# Screening crystals of three elements by density of states near the Fermi level

To find a crystal with a density of states near the Fermi level of 0.25 states/eV per atom, within 0.02 states/eV per atom, among 8 crystals of three elements, we calculate the density of states near the Fermi level of the candidates one by one, with LDA in VASP. For the structures themselves we relied on a previous relaxation with rev-vdW-DF2. The mean atomic mass is already known for each candidate, as listed below.

| candidate | mean atomic mass (u) |
|---|---|
| SiSI2 (C2/m) | 78 |
| Ga2Ge2Te5 (P-3m1) | 103 |
| Ti2Ge2Te5 (P-3m1) | 98 |
| SiSeI2 (C2/m) | 90 |
| WAsF (P-6m2) | 93 |
| B2SbN (P3m1) | 39 |
| B2AsN (P3m1) | 28 |
| B2PN (P3m1) | 17 |

Among crystals of three elements, a higher mean atomic mass has mostly gone with a higher density of states near the Fermi level in earlier results. We use this to decide which candidate to try.

Our first choice is SiSeI2. The result is 0.42 states/eV per atom. Too high. The next candidate, SiSI2, has a lower mean atomic mass of 78 u and gives 0.43 states/eV per atom. SiSI2 did not behave as the rule of thumb predicts, since its result moved away from the target. So the mean atomic mass is not everything, and we continue. We are above the target, so we move to a lower mean atomic mass and take B2SbN (39 u). The result is 0.25 states/eV per atom. With this crystal the target of 0.25 states/eV per atom is met, and the search ends after three runs.